We searched for the biaxial strain in the (0001) plane that brought the strain normal to the plane of WMo3N4 (P3m1) to 0.9 %, to within 0.1 %, using PET-OMat-S calculations in UPET 0.3.1. Only a fixed set of settings was available for the simulations: -1.6, -0.8, +0.8 and +1.6 %.

The first run, at +0.8 %, gave -0.5 %. With the current value too low, the search drew on a basic fact: a crystal that is stretched in a plane usually gets thinner across it. Following it, the next run was made at -0.8 % and gave 0.5 %. According to a linear estimate from the last two points, the target lay at about -1.44 %. The run at -1.6 %, the nearest setting, gave 0.9 %. The value was within the tolerance of the target, which ended the search after three runs.